We look for the biaxial strain in the (0001) plane that gives LuFeNiO4 (R3m) a volume per atom of 11.684 Å³, within 0.020 Å³. Each run is a PBE calculation in VASP 6.6.1. Pick the setting from this list: -3, -2, -1 and 0 %. Other values cannot be run.

First we calculate at 0 %. This gives 11.808 Å³. The current value is too high. Because stretching a crystal usually gives it more volume, the next setting is -2 %. This run gives 11.565 Å³. A straight line through the last two runs reaches the target at about -1.0 %. The nearest available setting is -1 %. It gives 11.688 Å³. This is within the tolerance, so the search ends.

The table below lists all runs in the order in which they were made.

```
strain (%),volume per atom (Å³)
0,11.808
-2,11.565
-1,11.688
```